The target is a change in volume per atom of -1.099 %, with a tolerance of 0.070 %. There are 13 gallium-doped crystals that contain magnesium to choose from. We calculate them one at a time, with PET-OMAD-S in UPET.

Before we start, let us look at what is known. Earlier calculations provide the distance to the site's neighbours of each candidate. The table lists them.

```
candidate   crystal structure                      defect  mean distance to neighbours (Å)
Mg2ZnCdO4                P4mm  Ga-doped, cell of 32 atoms                            2.117
Mg2Si            antifluorite  Ga-doped, cell of 24 atoms                            2.662
MgSc6CdC2               Fm-3m  Ga-doped, cell of 40 atoms                            3.123
MgZnO2                   Ama2  Ga-doped, cell of 32 atoms                            1.887
Mg2Zn2TeS3               Amm2  Ga-doped, cell of 32 atoms                            2.413
MgCu2SiS4              Pmn2_1  Ga-doped, cell of 32 atoms                            2.266
MgAl3                    Cmmm  Ga-doped, cell of 32 atoms                            2.886
MgSnAsP            I2_12_12_1  Ga-doped, cell of 32 atoms                            2.414
Mg2Cd3Ag3               P-6m2  Ga-doped, cell of 24 atoms                            2.934
Mg3Au                P6_3/mmc  Ga-doped, cell of 32 atoms                            2.949
MgSiP2                  I-42d  Ga-doped, cell of 64 atoms                            2.334
Mg                        fcc  Ga-doped, cell of 27 atoms                            3.113
MgHg4Te5                I-4m2  Ga-doped, cell of 30 atoms                            2.658
```

Here is a useful pattern from earlier results. Among gallium-doped crystals that contain magnesium, the change in volume per atom is mostly smaller when the distance to the site's neighbours is larger. This guides the search.

1. Let us begin with Ga-doped Mg2Cd3Ag3. Its change in volume per atom is -0.751 %.
2. The value lies above the target. The next candidate should have a larger distance to the site's neighbours. Ga-doped Mg has 3.113 Å, and it gives -1.115 %.

Here we have found the crystal we were looking for. No more candidates need checking.